## Adjusting share of Cl replaced by I to reach a given density in Cs2SnPbCl6 (P4/mmm)

At which share of Cl replaced by I does Cs2SnPbCl6 (P4/mmm) have a density of 4.036 g/cm³, within 0.040 g/cm³? This is determined with PET-OMat-S calculations in UPET. Calculations can be set up at 0, 16.7, 50, 83.3 and 100 % and at no other settings.

The first run, at 16.7 %, gives 3.763 g/cm³. Below target, direction unknown. Next run at 50 %: 4.044 g/cm³.

At 50 %, with 4.044 g/cm³, the target of 4.036 g/cm³ is met. The search took two runs. By interpolation, the setting for exactly 4.036 g/cm³ is about 49.1 %.